# Solving for the strain along [11-20] under uniaxial stress at which CdPbSe2 (P6_3mc) reaches a target minimum direct gap

Task: find the strain along [11-20] under uniaxial stress that brings the minimum direct gap of CdPbSe2 (P6_3mc) to 1.082 eV. The result may deviate by 0.007 eV. We compute with PBEsol in VASP. We can run the calculation at -4.5, -3, -1.5 and 0 %, and at no other setting.

A run at 0 % comes first. It returns 1.165 eV. An extreme setting was tried first. The value there is too high. Only one direction is left open. Setting -1.5 % is run next. It yields 1.126 eV. A linear estimate puts the target at about -3.2 %. The closest setting we can use is -3 %. This yields 1.084 eV. The result is close enough to 1.082 eV. No further run is needed.

Each run described above appears once in the next table. The rows follow the order of the calculations.

| strain (%) | minimum direct gap (eV) |
|---|---|
| 0 | 1.165 |
| -1.5 | 1.126 |
| -3 | 1.084 |